The aim here is to find the share of Zn replaced by Be at which ZnSe (zinc blende) has a heat capacity at 300 K of 23.5 J/(K·mol of atoms), within 0.2 J/(K·mol of atoms). The heat capacity at 300 K was calculated with PET-OMAD-S in UPET. Only the settings 0, 25, 50, 75 and 100 % are accessible in these calculations.

The first run, at 0 %, gives 23.8 J/(K·mol of atoms).

Because the first run was made at an extreme setting and its value came out too high, the search can move in one direction only. With 50 %, the result is 22.0 J/(K·mol of atoms).

The target therefore lies between the results at 0 % and 50 %, so the next run is at 25 %, between the two. It gives 22.9 J/(K·mol of atoms).

Settings 0 % and 25 % are adjacent, and their results enclose the target of 23.5 J/(K·mol of atoms). Neither is close enough, however. The best available choice is 0 %, which gives 23.8 J/(K·mol of atoms). Drawing a straight line between the two results, one would expect the target near 8 %.